I wanted the strain along [110] under uniaxial stress at which SiGe2Pb (P-4m2) has a volume per atom of 26.283 Å³, to within 0.007 Å³. To find it, I ran PET-MAD-S 1.6 in UPET 0.3.1. Runs are possible at -0.5, 0, +0.5 and +1 % and at no other settings.

First run: 0 %, result 26.269 Å³. The result so far is too low. Since stretching a crystal usually gives it more volume, I moved to +0.5 %, which gives 26.306 Å³. The two neighbouring settings 0 % and +0.5 % enclose the target of 26.283 Å³, but both results miss it by more than the tolerance. The best I have is 0 %, which gives 26.269 Å³. By linear interpolation, the target would sit at about +0.19 %.